**Search for the pressure that gives AlAs (zinc blende) a target band gap**

Sought: the pressure at which the band gap of AlAs (zinc blende) reaches 1.315 eV, within 0.009 eV. This is answered by calculations with WC in Elk. Relaxation of the structures was done earlier, with PBEsol, a different method. Only the settings 0, 2, 4 and 8 GPa can be used for runs.

A first run at 0 GPa gives 1.339 eV.

An extreme setting was used first and produced a result above the target. Only one side of the range is left to search. 4 GPa gave 1.254 eV.

The last two runs, joined by a straight line, point to about 1.1 GPa. At 2 GPa, the nearest available, 1.296 eV is obtained.

No setting meets the target. The results for the neighbouring settings 0 GPa and 2 GPa bracket 1.315 eV, yet both fall outside the tolerance. 2 GPa comes closest, at 1.296 eV. A straight line between the two results reaches the target near 1.1 GPa.